At which strain along [11-20] under uniaxial stress does AlIn2N3 (P-3m1) have a density of 7.264 g/cm³, within 0.007 g/cm³? To find out, we run MACE-MPA-0 calculations in MACE at several settings. Calculations are available only at -2.4, -1.2, 0, +1.2 and +2.4 %, so the answer has to be chosen from among these settings.

Starting at 0 %, the result is 7.196 g/cm³. The result up to now is too low. It is known that stretching a crystal usually lowers its density, so the setting should be changed in that sense, and we therefore try -1.2 %, obtaining 7.232 g/cm³. The linear estimate from the last two runs is about -2.3 %, so the next run is at the nearest available setting, -2.4 %. It gives 7.266 g/cm³. The result agrees with 7.264 g/cm³ to within the tolerance, and no further runs are needed.

The table below lists every run described above, in the order in which it was carried out.

```
strain (%)	density (g/cm³)
0	7.196
-1.2	7.232
-2.4	7.266
```